## A search over crystals of three elements for a set bulk modulus

The task is to find, among 12 crystals of three elements, a crystal whose bulk modulus is 163 GPa. A deviation of 7 GPa is allowed. The calculations use PBEsol in Quantum ESPRESSO 7.5, one crystal after another. Start with what is known. Earlier calculations give the following mean nearest-neighbour distances for the candidates.

```
candidate     structure  mean nearest-neighbour distance (Å)
MgCdS2              R3m                                 2.47
MgTiN2            I-42d                                 1.96
BeAlNi2         Heusler                                 2.38
CaSiN2            I-42d                                 1.92
HfCoSi     half-Heusler                                 2.48
Hg2SeS             P3m1                                 2.58
HfGeO4          P-42_1m                                 1.93
CsKS       half-Heusler                                 3.34
HgZnTe2           P-4m2                                 2.69
CsRb3Br4          Pm-3m                                 3.47
TiNiGe     half-Heusler                                 2.42
Si4SnC5            P3m1                                 1.90
```

Among crystals of three elements, a larger mean nearest-neighbour distance mostly goes with a lower bulk modulus. This is known from earlier results, and it guides our choice.

We start with HfGeO4. The result is 220 GPa. We are too high. A crystal with a larger mean nearest-neighbour distance should help. BeAlNi2 has 2.38 Å and gives 180 GPa. Fit a straight line to the last two results. The target then lies at a mean nearest-neighbour distance of roughly 2.57 Å. So we take Hg2SeS, whose mean nearest-neighbour distance is 2.58 Å. It gives 55 GPa. A linear estimate from the last two results gives a mean nearest-neighbour distance of about 2.41 Å. Among the crystals left, TiNiGe is nearest, at 2.42 Å. There we get 161 GPa. This crystal meets the target of 163 GPa. We stop after four runs.